The question for SnS2 (P6_3mc) is at which share of Sn replaced by Se its lattice parameter a reaches 3.740 Å, within 0.001 Å. We answer it with rVV10 calculations in the unnamed plane-wave code. For this study, runs are limited to 0, 5.56, 12.5 and 25 %, with nothing in between.

Our first run is at 25 %. It comes out at 3.718 Å.
Run one was already at the end of the range, and the value was too low. That leaves one direction to go, so the next run used 5.56 %. Result: 3.733 Å.
Still short of the target after a step in the right direction, we continue to 0 %, which gives 3.740 Å.
That is inside the tolerance, so the search stops here after three runs.

All of the runs mentioned so far are summarised below, in the sequence in which they were made.

```
share replaced (%)  a (Å)
25                  3.718
5.56                3.733
0                   3.740
```